We look for the strain along [11-20] under uniaxial stress that brings the minimum direct gap of MgCdS2 (P3m1) to 1.754 eV, within 0.006 eV, using LDA (VWN) calculations in FLEUR. Before these calculations, PBEsol relaxes the crystal structures. Only the settings -3, -2, -1 and 0 % are available for calculation.

The first run, at -2 %, gives 1.704 eV.

Too low. To find the direction, we add a run at 0 % and obtain 1.767 eV.

Since the runs at -2 % and 0 % bracket the target, the next one goes to -1 %, which yields 1.738 eV.

The search ends without a match. Settings -1 % and 0 % sit next to each other and their results enclose the target of 1.754 eV, but each falls outside the tolerance. The best available is 0 %, giving 1.767 eV. Interpolating linearly between the two puts the target at roughly -0.4 %.